### Films with (11-20) faces: screening by work function

Using PBEsol in GPAW 26.7.0, candidates from 12 films with (11-20) faces are calculated one after the other until one has a work function within 0.06 eV of 3.93 eV.

Mean nearest-neighbour distances for each candidate, from earlier calculations:

```
candidate          crystal structure                    film  mean nearest-neighbour distance (Å)
SrSi2(11-20)               CdI2 type                   5.9 Å                               2.6982
Al2In(11-20)               CdI2 type                   7.5 Å                               2.8192
WSiC2(11-20)                     R3m                   7.7 Å                               1.8897
Li4AlCu2Ag(11-20)               R-3m                   8.5 Å                               2.5497
Li3Ag2(11-20)                      –  8 Å, Ag at the surface                               2.6328
NaCrSe2(11-20)                  R-3m                   5.6 Å                               2.5587
LaHg2(11-20)                  P6/mmm                  12.5 Å                               3.0437
MoC(11-20)                   WC type                   8.7 Å                               2.1134
Ba3Sn7Pb8(11-20)                   –  8 Å, Pb at the surface                               3.1904
Si3GeSnC3(11-20)                P3m1                   5.0 Å                               1.9088
Al3CoCu(11-20)                  P3m1                   4.0 Å                               2.3983
SrZrPI(11-20)                    R3m                   6.1 Å                               2.7448
```

Among films with (11-20) faces, a larger mean nearest-neighbour distance has mostly gone with a smaller work function in earlier results, so the choice is made with that in mind.

1. The search starts with Si3GeSnC3(11-20), whose work function comes out at 4.78 eV.
2. The result lies above the target, so the search moves to a larger mean nearest-neighbour distance. Al3CoCu(11-20), at 2.3983 Å, gives 4.56 eV.
3. Above target, so the next pick is Al2In(11-20), whose mean nearest-neighbour distance, 2.8192 Å, is larger. Result: 3.95 eV.

Found it. This crystal meets the tolerance after three runs.